Search among crystals of space group P-3m1 that contain nitrogen for a specified density of states near the Fermi level

This entry records the search for a crystal, among 10 crystals of space group P-3m1 that contain nitrogen, with a density of states near the Fermi level of 0.30 states/eV per atom, within 0.01 states/eV per atom. The density of states near the Fermi level is calculated with PBEsol in GPAW, one candidate at a time.

The table below shows the mean nearest-neighbour distance of each candidate, as obtained in earlier calculations.

```
candidate	mean nearest-neighbour distance (Å)
TaNbN2	2.2134
Ti2NbN3	2.1172
VMo3N4	2.1225
ZrTaN2	2.2341
Zr2HfN3	2.2541
ZrW2N3	2.1553
TiTaN2	2.1630
HfTaN2	2.2369
HfTi2CN2	2.1675
ZrTa2N3	2.1983
```

Earlier results for crystals of space group P-3m1 that contain nitrogen show that those with a larger mean nearest-neighbour distance mostly have a lower density of states near the Fermi level. This trend guides the choice of the next candidate.

For the first candidate, ZrW2N3, the calculation yields 0.44 states/eV per atom.

Too high, so ZrTaN2 is tried next, with a larger mean nearest-neighbour distance of 2.2341 Å. Its result is 0.41 states/eV per atom.

With the value too high, Zr2HfN3 is chosen next for its larger mean nearest-neighbour distance of 2.2541 Å. The calculation returns 0.30 states/eV per atom.

The result is within the tolerance, and the search ends with this crystal.